### Adjusting pressure to reach a target band gap for Ga2AsP (P3m1)

Using VASP with G0W0@PBEsol, we determined which pressure brings the band gap of Ga2AsP (P3m1) to 1.57 eV, allowing a deviation of 0.02 eV. The structures employed here were taken from earlier relaxations performed with PBEsol. Runs are available at 0, 1.5, 3 and 4.5 GPa and at no other settings.

The first run, at 0 GPa, gives 1.52 eV.

An undershoot at the very first run, which used the outermost setting, leaves a single direction open. Moving one step in that direction, to 1.5 GPa, gives 1.60 eV.

The search ends without a setting inside the tolerance. The results for 0 GPa and 1.5 GPa, which are neighbours in the list of available settings, bracket the target of 1.57 eV. The nearer result is that for 1.5 GPa, namely 1.60 eV, and a straight line between the two would meet the target at about 0.9 GPa.